Tuning the minimum direct gap of Al5GaAs2P4 (Cm) through the biaxial strain in the (001) plane

The aim is to find the biaxial strain in the (001) plane at which the minimum direct gap of Al5GaAs2P4 (Cm) equals 1.422 eV to within 0.010 eV. I use PBEsol calculations carried out with VASP. I could only run calculations at -2, -1, 0, +1 and +2 %, so the answer is restricted to these settings.

I start at 0 % and obtain 1.468 eV.

The value lies above the target. With only one point I cannot tell the direction, so I try +1 % next and obtain 1.427 eV.

This is close enough to 1.422 eV to meet the tolerance, and I stopped there.